# Setting the biaxial strain in its plane to match a wanted film height for WS2 (single layer)

At what biaxial strain in its plane does WS2 (single layer) reach a film height of 3.19 Å, to within 0.01 Å? To find out, we run PBEsol calculations in GPAW 26.7.0 at several settings. Calculations are possible at -2, -1, 0, +1 and +2 %, and at no other settings.

To begin, we calculate at 0 %. The result is 3.14 Å.

That is too low, and one run does not tell us which way to go, so we try +2 % next. It gives 3.09 Å.

From the last two runs, a linear estimate lands at about -2.0 %. The closest setting we have is -2 %. There the value is 3.18 Å.

This meets the target within the tolerance. The search took three runs in total.